## Tuning the in-plane stress of GaP (zinc blende) by biaxial strain in the (001) plane

The question for GaP (zinc blende) is which biaxial strain in the (001) plane puts its in-plane stress at -1.06 GPa, allowing 0.10 GPa either way. We find out with PET-OMat-S calculations in UPET. Calculations were possible only at -1, -0.5, +0.5 and +1 %.

At +0.5 %, the first calculation gives 0.61 GPa.

The value so far is too high. Since more stretching needs more tensile stress, the next setting should lie on the side that corrects this, so we try -1 %, which gives -1.37 GPa.

The runs at -1 % and +0.5 % lie on either side of the target, so we go to -0.5 % between them, which gives -0.69 GPa.

Neither -1 % nor -0.5 % brings the result within the tolerance, although the target of -1.06 GPa lies between the two, and no setting sits between them. The best we can do is -1 %, which gives -1.37 GPa. Drawing a straight line between the two results, the target would be reached at about -0.77 %.